## Search among crystals that contain zinc for a given volume per atom

Using r2SCAN in VASP 6.6.1, candidates from 12 crystals that contain zinc are calculated in turn to find a volume per atom of 12.45 Å³, within 0.70 Å³. Candidates with their known mean atomic mass:

```
candidate     structure  mean atomic mass (u)
ZnSiSbAs     I2_12_12_1                 72.54
Mg2Zn3CdO6         Pmmm                 37.76
Na3YZnSe4         P-43m                 59.90
Zn3In            I4/mmm                 77.74
Zn2SnTe2Se        P-3m1                 97.27
Zn3Hg3Te5Se        P3m1                126.24
MgZnAu6          P4/mmm                158.94
MgV2ZnF10            C2                 27.25
SrCaZn4P4          C2/m                 51.31
Mg2ZnGeO4        P4/mmm                 31.33
La3ZnO4           P-43m                 68.26
Zn4PbSe2S3         I4mm                 72.28
```

The choice follows earlier results for crystals that contain zinc: those with a higher mean atomic mass mostly have a larger volume per atom as well.

The first candidate is Zn3In. Its volume per atom comes out as 17.19 Å³. That is too high, so the next candidate should have a lower mean atomic mass: SrCaZn4P4, with 51.31 u, which gives 19.78 Å³. SrCaZn4P4 breaks the rule of thumb: its result lies further from the target. The mean atomic mass does not settle everything, and the search continues. Since the value is too high, MgV2ZnF10 is tried next for its lower mean atomic mass of 27.25 u. It gives 12.35 Å³. The search ends here, with this crystal as the answer.